Finding the biaxial strain in the (110) plane at which NiPt3 (Cu3Au type) reaches a chosen volume per atom

Using LAMMPS with MEAM, several runs were made to find the biaxial strain in the (110) plane at which NiPt3 (Cu3Au type) has a volume per atom of 13.75 Å³, allowing a difference of 0.02 Å³. No settings other than -3.6, -2.4, -1.2 and 0 % can be used in the calculations.

Starting at 0 %, the calculated value is 14.08 Å³.

At this stage the value is too high. Since stretching a crystal usually gives it more volume, the search moved to -1.2 %, and the calculation there gave 13.95 Å³.

A linear estimate from the last two runs gives about -3.0 %. The next run is therefore made at -3.6 %, the nearest available setting, and gives 13.75 Å³.

This result is close enough to the target of 13.75 Å³, and the search stops after three runs.